# Finding a crystal with a chosen volume per atom among crystals with the Heusler structure

We want a crystal with a volume per atom of 13.736 Å³, give or take 0.100 Å³, from a set of 10 crystals with the Heusler structure. Each candidate gets its own MACE-MPA-0 calculation in MACE. For guidance, here is the known mean atomic mass of each candidate.

```
candidate,mean atomic mass (u)
MnGaNi2,60.5
Sc2AgAu,98.7
AlOs2Mo,125.8
TiNi2Sn,71.0
MnInNi2,71.8
HfAlNi2,80.7
LiAl2Ir,63.3
MnAlNi2,49.8
TiFe2Sn,69.6
FePd2Ir,115.2
```

For crystals with the Heusler structure, the mean atomic mass and the volume per atom have mostly risen together in earlier results. So we pick candidates with that in mind.

First up is HfAlNi2, with a volume per atom of 14.079 Å³. That is too high, so next is a crystal with a lower mean atomic mass. This is MnInNi2, at 71.8 u, and it gives 14.027 Å³. The result is too high. We move to TiFe2Sn, whose mean atomic mass is lower at 69.6 u, and get 13.756 Å³. This is the crystal we were looking for, so the search stops here.